Which of 12 crystals that contain hafnium has an elastic constant C11 of 250.77 GPa, to within 8.00 GPa? To answer this, the elastic constant C11 is calculated for one candidate at a time, with PBEsol in VASP 6.6.1. Previous calculations provide the mean nearest-neighbour distance of each candidate, and the table below gathers them together.

\begin{tabular}{lrr}
\hline
candidate & structure & mean nearest-neighbour distance (Å) \\
\hline
Hf2AlCu & P4/mmm & 2.82 \\
HfCdO3 & R3c & 2.08 \\
Hf3N4 & Fd-3m & 2.10 \\
Hf2Cd & I4/mmm & 3.03 \\
Hf2Ga & I4/mcm & 2.76 \\
HfCdN2 & P3m1 & 2.17 \\
HfSiO4 & I4\_1/amd & 1.71 \\
ZrHfTiSiO8 & I-4 & 1.82 \\
BaHfS3 & P3m1 & 2.64 \\
Hf4Zn3SnO12 & Im-3 & 2.08 \\
HfRhP & half-Heusler & 2.55 \\
Sr2ZrHfO6 & P4/m & 2.18 \\
\hline
\end{tabular}

Earlier results for crystals that contain hafnium show that those with a larger mean nearest-neighbour distance mostly have a lower elastic constant C11. This guides the choice of the next candidate.

The first candidate is HfCdN2, whose elastic constant C11 comes out as 332.00 GPa. As the result lies above the target, the next choice is HfRhP, with a larger mean nearest-neighbour distance of 2.55 Å. It gives 238.12 GPa. As the result lies below the target, the next choice is Sr2ZrHfO6, with a smaller mean nearest-neighbour distance of 2.18 Å. It gives 254.25 GPa. The result for Sr2ZrHfO6 is 254.25 GPa, which meets the target of 250.77 GPa. This took three runs.